Which of 12 films with (010) faces has an ionisation energy of 5.705 eV, within 0.050 eV? We calculate the ionisation energy for one candidate at a time, with HSE06@PBE in GPAW 26.7.0. PBEsol provides the relaxed structures. The calculations here start from them.

Earlier work gives us the band gap for all candidates. The table collects them.

| candidate | crystal structure | film | band gap (eV) |
|---|---|---|---|
| AlInAsP(010) | Cc | 4.1 Å | 2.559 |
| GaIn3As2P2(010) | Cm | 8.3 Å | 1.782 |
| AgPS3(010) | C2/m | 13.5 Å | 2.599 |
| Al3As2P(010) | Cc | 11.9 Å | 1.681 |
| ZnCd2Te3(010) | Imm2 | 20.2 Å | 1.902 |
| Na2LiN3O6(010) | Imm2 | 15.4 Å | 4.124 |
| Al2In2BAs5(010) | Cm | 7.9 Å | 1.469 |
| Na3AlGeSe(010) | Ima2 | 20.6 Å | 0.946 |
| Ga4Sb2AsP(010) | Cm | 10.3 Å | 1.186 |
| HfSnO4(010) | P2_1/m | 6.9 Å | 4.437 |
| Ga2AsP(010) | Cm | 11.7 Å | 1.895 |
| Al5InAs3P3(010) | Cm | 17.9 Å | 1.578 |

Among films with (010) faces, a larger band gap mostly goes with a higher ionisation energy, as earlier results show. This guides our next pick.

1. First we calculate Al3As2P(010). We get 5.850 eV.
2. This is too high. So we pick a crystal with a smaller band gap: Al2In2BAs5(010), with 1.469 eV. It gives 5.496 eV.
3. Fit a straight line to the last two results. The target sits at a band gap of about 1.594 eV. Al5InAs3P3(010), with 1.578 eV, is the best match left and yields 5.702 eV.

This is within the tolerance of the target, and the search stops after three runs.